Suppose we want a crystal with a longitudinal speed of sound of 4.1 km/s, give or take 0.1 km/s, among 13 crystals that contain iron. We calculate the longitudinal speed of sound of the candidates one by one with EAM, using LAMMPS.

The table below gives the known mean atomic mass of each candidate.

| candidate | mean atomic mass (u) |
|---|---|
| FeNi2Cu (R3m) | 59.19 |
| TaFe (CsCl type) | 118.40 |
| FeNi2Pt2 (Imm2) | 112.68 |
| Fe9Pd2Pt (Cmmm) | 75.88 |
| Zr2FeCu3 (R-3m) | 71.49 |
| FeCo (Cmmm) | 57.39 |
| Fe2CoPd (P-6m2) | 69.26 |
| Fe2CoNi (P-6m2) | 57.33 |
| FeCo4Ni (P3m1) | 58.38 |
| Fe3CoNiPd (Cm) | 65.26 |
| Fe2CoNi3Pt2 (Pmmm) | 92.11 |
| FeAg3 (Cu3Au type) | 94.86 |
| FeCoNi8PdPt (Pm) | 73.82 |

Earlier results for crystals that contain iron show that those with a higher mean atomic mass mostly have a lower longitudinal speed of sound. We used this to guide our choice of candidates.

We start with FeCoNi8PdPt. Its longitudinal speed of sound is 5.0 km/s. The result is above the target. Following the rule of thumb, we turn to a higher mean atomic mass and try FeNi2Pt2 (112.68 u), which gives 4.1 km/s. With this result the crystal meets the requirement, and the search stops.